# The biaxial strain in the (0001) plane at which NbWS4 (P-6m2) attains a chosen in-plane stress

We ask at which biaxial strain in the (0001) plane the in-plane stress of NbWS4 (P-6m2) reaches −2.96 GPa, within 0.30 GPa, and answer this with LDA calculations in GPAW. Runs are available at -1, -0.5, +0.5 and +1 % and at no other settings.

Our first calculation was done at +1 %. It yields 2.74 GPa. The value so far is too high. Since more stretching needs more tensile stress, the next run moved to −0.5 %, which gave −1.44 GPa. A straight line through the last two runs reaches the target at about −1.05 %. The nearest available setting is −1 %, which gives −2.93 GPa. This is close enough to −2.96 GPa to satisfy the tolerance, and the search stops at this point.